One candidate at a time, the minimum direct gap of 14 films that contain gallium is calculated with PBE in SIESTA until one comes to 1.96 eV within 0.06 eV. Below is the mean nearest-neighbour distance of each candidate, taken from earlier calculations.

| candidate | crystal structure | film | mean nearest-neighbour distance (Å) |
|---|---|---|---|
| AlGa2Sb2As(100) | Imm2 | 8.6 Å | 2.5966 |
| GaN(10-10) | wurtzite | 5.5 Å | 1.8744 |
| Ga3Sb2As(110) | – | 13 Å, As at the surface | 2.6189 |
| GaSb(110) | zinc blende | 4.4 Å | 2.6644 |
| Ga2SbP(11-20) | P3m1 | 4.1 Å | 2.4227 |
| Ga2BiSb(110) | I-42d | 8.9 Å | 2.7293 |
| Li2AlGaO4(010) | C2/m | 4.3 Å | 1.9016 |
| AlGaO3(100) | C2/m | 17.7 Å | 1.8286 |
| AlGaSbAs(11-20) | P3m1 | 8.5 Å | 2.5362 |
| Ga2AsN(11-20) | P3m1 | 7.3 Å | 2.0719 |
| Ga3Sb2P(110) | – | 13 Å, P at the surface | 2.5690 |
| AlGaSbP(11-20) | P3m1 | 6.2 Å | 2.4541 |
| AlGaAsN(11-20) | P3m1 | 5.4 Å | 2.0318 |
| GaInAsN(11-20) | P3m1 | 3.8 Å | 2.0749 |

Earlier results suggest that, within films that contain gallium, the minimum direct gap is mostly smaller where the mean nearest-neighbour distance is larger. This informs the next choice. First comes AlGa2Sb2As(100). Its minimum direct gap is 0.58 eV. The result falls short, so a smaller mean nearest-neighbour distance is tried: AlGaAsN(11-20), at 2.0318 Å, gives 0.85 eV. That is too low. The next candidate has a smaller mean nearest-neighbour distance: GaN(10-10) (1.8744 Å), which gives 1.97 eV. The search ends with this crystal, which meets the target after three runs.